# Biaxial strain in the (111) plane required for a target minimum direct gap in SiC (zinc blende)

This section determines the biaxial strain in the (111) plane for which SiC (zinc blende) has a minimum direct gap of 4.468 eV, with a tolerance of 0.005 eV. The calculations were done with PySCF 2.15.1 at the LDA level. The input structures were relaxed with PBE prior to this work. Permitted settings for the runs: -1.5, -1, -0.5 and 0 %.

Run 1 at 0 % gives 4.560 eV.

The first run used a setting at one end of the range, and its result was too high. Only settings on one side of it remain, so -1 % is run next. It gives 4.503 eV.

A straight line through the last two points meets the target at about -1.61 %, so the next run is at -1.5 %, the nearest available setting. It gives 4.469 eV.

This meets the target of 4.468 eV within the tolerance, and the search stops here.